The question is which of 12 crystals that contain nitrogen has a volume per atom of 20.371 Å³, within 0.300 Å³. The volume per atom is calculated with PET-OMat-S+D3(BJ) in UPET, one candidate at a time. The candidates and their known mean atomic masses are as follows.

| candidate | structure | mean atomic mass (u) |
|---|---|---|
| AlB5N6 | P-62m | 14 |
| Ta3B3N8 | Pm | 49 |
| YSc3InN5 | Cm | 41 |
| ScAlGaN3 | P3m1 | 31 |
| H4C9N2O | C2/m | 10 |
| Zr2BrN2Cl | Pmm2 | 54 |
| Ga6PN5 | P-6m2 | 43 |
| Ga3B2P4N | R3m | 37 |
| AlGa2N3 | P6_3mc | 35 |
| Y4AlGaN6 | R3 | 45 |
| AlBN2 | P-4m2 | 16 |
| YScInN3 | Cmcm | 48 |

Earlier results for crystals that contain nitrogen show that those with a higher mean atomic mass mostly have a larger volume per atom. I used this to choose the candidates. YScInN3 comes first. The calculation gives 12.832 Å³. Below the target. Zr2BrN2Cl has a higher mean atomic mass, 54 u, and gives 20.410 Å³. This is the crystal I was looking for, so the search ends here.